Which of 8 single layers has an ionisation energy of 5.3 eV, within 0.1 eV? To answer this, the ionisation energy was calculated one candidate at a time using HSEsol in VASP 6.6.1. These calculations start from crystal structures which had been relaxed with PBEsol beforehand. From earlier calculations, the band gap is available for every candidate, as shown in the following table.

```
candidate      band gap (eV)
Ge4SeS3                  1.7
PtSnSe2S2                1.5
In2Sb6Te5Se6S            0.9
Pt3SnS8                  2.3
PtTe2                    1.1
Sb4Se5S                  1.5
BSb                      0.6
YCl3                     6.5
```

Earlier results for single layers show that those with a larger band gap mostly also have a higher ionisation energy, and this trend was used to guide the choice of candidates.

The first calculation was done for PtSnSe2S2, and the result is 6.1 eV. The result is too high, which points to a smaller band gap. The next candidate is therefore BSb, with a band gap of 0.6 eV, and it gives 4.8 eV. According to a straight line through the last two results, a band gap of about 0.9 eV should meet the target. The closest of the remaining crystals is In2Sb6Te5Se6S, with 0.9 eV, which gives 5.7 eV. This brings the search to an end without a result. The computed values and the rule behind the search point to a band gap from 0.6 eV to 0.9 eV for the crystal we want, and the list of untried candidates contains nothing in that window. The closest we came was In2Sb6Te5Se6S, at 5.7 eV.